## Search over thickness of a film with (11-20) faces for a set mean nearest-neighbour distance of AlInSbP (R3m)

The mean nearest-neighbour distance of AlInSbP (R3m) should come to 2.5259 Å (tolerance 0.0030 Å). The thickness of a film with (11-20) faces is varied, and each setting is calculated with SevenNet-l3i5 in SevenNet 0.13.0. Calculations are limited to 4.2, 6.3, 8.4 and 10.5 Å.

The first setting tried is 4.2 Å, which gives 2.4762 Å. With the first run at the end of the range and the result too low, the search can only go one way. 6.3 Å comes next and gives 2.5078 Å. Not yet at the target, though the trend is right. At 8.4 Å the result is 2.5182 Å. Moving further in the same direction, to 10.5 Å, gives 2.5279 Å. Close enough to 2.5259 Å. Stopped after four runs.

In the order they were carried out, the runs were as follows.

```
thickness (Å),mean nearest-neighbour distance (Å)
4.2,2.4762
6.3,2.5078
8.4,2.5182
10.5,2.5279
```